**Screening crystals of space group Cm by Young's modulus**

Using UPET 0.3.1 with PET-OMat-S, the Young's modulus is calculated for one candidate at a time, to find which of 10 crystals of space group Cm has a value of 118.4 GPa, within 6.0 GPa. The following table shows the volume per atom of the candidates, which is known from earlier calculations.

\begin{tabular}{lr}
\hline
candidate & volume per atom (Å³) \\
\hline
Be3Cd3SeS5 & 20.44 \\
GaIn2N3 & 14.55 \\
Si8Ge3Sn & 22.28 \\
Ni3SiSn3 & 16.80 \\
SnPb5Se3S3 & 28.23 \\
Si4GePb2C5 & 14.39 \\
CrW2MoC4 & 10.02 \\
Ti2NbAl8 & 16.10 \\
Al5In3P4N4 & 16.91 \\
TaNb3Sb2As2 & 19.65 \\
\hline
\end{tabular}

Earlier results for crystals of space group Cm show that those with a larger volume per atom mostly have a lower value of the Young's modulus. This was used to guide the choice of candidates.

1. The first candidate is TaNb3Sb2As2, and its Young's modulus comes out as 188.5 GPa.
2. The value is too high. The next choice is therefore Si8Ge3Sn, which has a larger volume per atom of 22.28 Å³, and its result is 121.2 GPa.

Since this lies within the tolerance, this crystal is the one being searched for.